One of 15 crystals of four elements is wanted with a density of 3.3 g/cm³, within 0.2 g/cm³. Candidates are calculated one at a time with rVV10, using the unnamed plane-wave code. The mean atomic mass of all candidates is already available and is shown below.

```
candidate   structure  mean atomic mass (u)
ZrHfTeS3           Cm                  82.2
PtGeSe2S2        P2/m                  81.6
AlGa2BP4         Pmm2                  37.6
ZrPtSb2Br2         Pm                 114.9
Y2Bi2Te3S3         Pm                 107.5
SiSnPbC           R3m                  91.5
Hf3TiSe3S5       P3m1                  81.7
GeSnBi4Se8       C2/m                 118.5
HfTiTe2Se2       P3m1                 106.6
H4CN2O         P2_1/c                   7.5
GaB2PN2            Cm                  25.1
SiSnPbC          P3m1                  91.5
Sn2Te2SeS          Cm                 100.6
Ge4NClF4           Cm                  41.6
Ge2TeSe2S        P3m1                  77.1
```

Past results for crystals of four elements suggest that a higher mean atomic mass mostly comes with a higher density. The search leans on that tendency when picking candidates.

1. For AlGa2BP4, the first crystal tried, the result is 2.8 g/cm³.
2. Being too low, the result points towards a higher mean atomic mass, so Ge4NClF4 is tried next. Its mean atomic mass is 41.6 u, and it yields 3.4 g/cm³.

That falls inside the tolerance, so this is the crystal the search set out to find.